The target is a band gap of 1.320 eV for ZnO (wurtzite), to within 0.020 eV. Runs with PBE in GPAW at different values of the thickness of a film with (10-10) faces are used to locate it. The calculations are restricted to the following settings: 5.7, 8.5, 11.4 and 14.2 Å.

We begin at 14.2 Å, which yields 0.836 eV.

Since the value from the first run is too low and that run already used the end of the range, every remaining candidate lies on one side. The next candidate, 8.5 Å, gives 1.033 eV.

That moved in the right direction, though not far enough. Continuing to 5.7 Å gives 1.313 eV.

The result is close enough to the target of 1.320 eV, and the search stops after three runs.